### Screening crystals that contain indium for mean nearest-neighbour distance

Exercise: which of 10 crystals that contain indium has a mean nearest-neighbour distance of 1.9447 Å, within 0.0400 Å? The mean nearest-neighbour distance is calculated one candidate at a time with SevenNet-0 in SevenNet.

The mean atomic mass is already known for each candidate:

```
candidate	structure	mean atomic mass (u)
Sc2GaInO6	P-6m2	37.0
AlIn2Sb3	I-4m2	103.7
GaIn3N4	Cc	58.8
YInO3	R3c	50.3
In4Ni6AuPd	Pmm2	92.9
GaIn2N3	Cc	56.9
LaGaIn	P-6m2	107.8
InGeSbTe4	I-4m2	117.1
In2Ni3Au	I4mm	100.4
Al2GaInO6	R3	33.5
```

Earlier results for crystals that contain indium show that those with a higher mean atomic mass mostly have a larger mean nearest-neighbour distance. This guides the choice of the next candidate.

For InGeSbTe4, the first candidate, the calculation gives 3.0094 Å. This result is too high. A crystal with a lower mean atomic mass is tried next. That is Al2GaInO6, with a mean atomic mass of 33.5 u. It gives 1.9225 Å. This is the required crystal. The search took two runs.